# Search for the biaxial strain in the (100) plane that gives Sr2PdO3 (Immm) the wanted density

Using CP2K 2026.2 with PBE, a series of runs for Sr2PdO3 (Immm) was made to locate the biaxial strain in the (100) plane that gives a density of 5.81 g/cm³ to within 0.01 g/cm³. Only the settings -1.5, -0.75, 0, +0.75 and +1.5 % were accessible in the calculations.

At -1.5 %, the initial value is 5.97 g/cm³. It is known that stretching a crystal usually lowers its density. With the current value too high, -0.75 % is chosen next and yields 5.91 g/cm³.

A straight line through the last two runs reaches the target at about +0.50 %. The nearest available setting is +0.75 %, which gives 5.79 g/cm³. Since the results at -0.75 % and +0.75 % bracket the target, 0 % is tried next. It gives 5.85 g/cm³. The settings 0 % and +0.75 % are neighbours among those available, and the target of 5.81 g/cm³ lies between their results. Neither result is within the tolerance, however. The closer of the two is +0.75 %, with 5.79 g/cm³, and a straight line between the two results reaches 5.81 g/cm³ at about +0.50 %.